To find where the volume per atom of Al3Pt2 (P-3m1) comes to 15.83 Å³, within 0.02 Å³, we vary the biaxial strain in the (0001) plane and calculate each setting with optB86b-vdW in VASP. Only the settings -2.4, -1.6, -0.8 and 0 % are available for calculation.

At −0.8 %, the calculation returns 15.96 Å³.

The value so far is too high. Since stretching a crystal usually gives it more volume, the next run moves to −1.6 %, which gives 15.82 Å³.

That is within the tolerance, so the search stops here.

An interpolation between the runs places exactly 15.83 Å³ near −1.543 %.